**A search over biaxial strain in the (100) plane for a target strain normal to the plane of Al4Ga3As6P (Cm)**

We want to find the biaxial strain in the (100) plane at which the strain normal to the plane of Al4Ga3As6P (Cm) reaches -0.905 %, within 0.100 %. To answer this, we run calculations with PET-MAD-S 1.6 in UPET 0.3.1. We can only run the calculations at -2, -1, +1 and +2 %.

At -1 %, our first run yields 0.540 %. So far the result is too high. We know that a crystal that is stretched in a plane usually gets thinner across it. This points to +2 %, which yields -0.969 %. This lies within the tolerance of the target, so the search ends after two runs.